### A wanted mean nearest-neighbour distance within a set of crystals that contain rhenium

Among 9 crystals that contain rhenium, we look for a mean nearest-neighbour distance of 2.5688 Å, within 0.0300 Å. The mean nearest-neighbour distance of each candidate is calculated in turn, with PBE in Quantum ESPRESSO 7.5. We do know one thing in advance: the mean atomic mass of each candidate, listed below.

```
candidate	mean atomic mass (u)
Ca2CoReO6 (I4/m)	42.1
Sr2MgReO6 (Fm-3m)	48.2
ReW2O9 (Cmmm)	58.2
PdIrRe6 (P-6m2)	177.0
BaReO3 (P6_3/mmc)	74.3
Na2ReMoO6 (R-3)	42.4
ReMo3 (Pm-3n)	118.5
ReW4 (C2/m)	184.3
AgRe (Cmmm)	147.0
```

Earlier results for crystals that contain rhenium suggest a trend: a higher mean atomic mass usually comes with a larger mean nearest-neighbour distance. The choice of candidates follows this trend.

Our first calculation is for Sr2MgReO6, with a result of 2.1166 Å.

Since we are below the target, we move to a higher mean atomic mass. The candidate is ReMo3 (118.5 u), and it gives 2.5778 Å.

This crystal is the one we were looking for, since its result lies within the tolerance of the target.